## Ionisation energy of SiGe (Pmma) as a function of thickness of a hydrogen-capped film with (100) faces

The aim is to find the thickness of a hydrogen-capped film with (100) faces at which the ionisation energy of SiGe (Pmma) reaches 4.695 eV, within 0.020 eV. This is determined by calculations with PBEsol in VASP 6.6.1. Calculations are available only at the following settings: 3.9, 5.9, 7.9 and 9.8 Å.

A first calculation is carried out at 3.9 Å. It gives 4.989 eV. At the extreme setting used first, the computed value is too high. The remaining settings lie on a single side, and 7.9 Å is taken next. It gives 4.566 eV.

The target lies between the results at 3.9 Å and 7.9 Å, so the next run is made at 5.9 Å, between the two. It gives 4.697 eV. As this lies within the tolerance, the search terminates here.